The task is to find the pressure at which the density of La4Ni3O8 (I4/mmm) reaches 7.49 g/cm³, within 0.02 g/cm³. This is determined by calculations with PBEsol in VASP. Settings other than 0, 2, 4, 6 and 8 GPa cannot be run.

Run 1 at 0 GPa gives 7.22 g/cm³.

The last value is too low. Because pressure raises the density, the search moves to 2 GPa. The result there is 7.31 g/cm³.

A linear estimate from the last two points puts the target near 6.0 GPa. The run at 6 GPa, the closest available setting, gives 7.48 g/cm³.

The deviation from the target is within the tolerance, which ends the search.

For reference, the runs are tabulated below in the order in which they were carried out.

| pressure (GPa) | density (g/cm³) |
|---|---|
| 0 | 7.22 |
| 2 | 7.31 |
| 6 | 7.48 |